This section determines the thickness of a film with (10-10) faces that gives AlN (wurtzite) a surface energy of 2.252 J/m², within 0.001 J/m², from PET-OMAD-S calculations in UPET 0.3.1. The available settings are limited to 5.4, 8.1, 10.9 and 13.6 Å.

Our starting point is 8.1 Å, with a result of 2.232 J/m². This is too low, and a single run does not show which way to go, so we add a run at 13.6 Å. It gives 2.255 J/m². Between 8.1 Å and 13.6 Å, where the target lies, we try 10.9 Å and obtain 2.252 J/m². This satisfies the tolerance, and the search concludes.